# Finding the right strain along [100] under uniaxial stress for the volume per atom of Al2CoCu (P4/mmm)

You wanted to know what strain along [100] under uniaxial stress brings the volume per atom of Al2CoCu (P4/mmm) to 12.547 Å³, give or take 0.005 Å³. I ran PBE calculations in VASP to find out. Bear in mind that the only settings available for runs are -1.5, -0.75, 0, +0.75 and +1.5 %.

Starting at 0 %, I obtained 12.500 Å³. So far the value had come out too low. As stretching a crystal usually gives it more volume, the sensible next step was +0.75 %, and that run gave 12.524 Å³. A straight line through the last two runs reaches the target at about +1.47 %. The nearest available setting is +1.5 %, which gave 12.547 Å³. That falls within the tolerance, so no further runs were needed.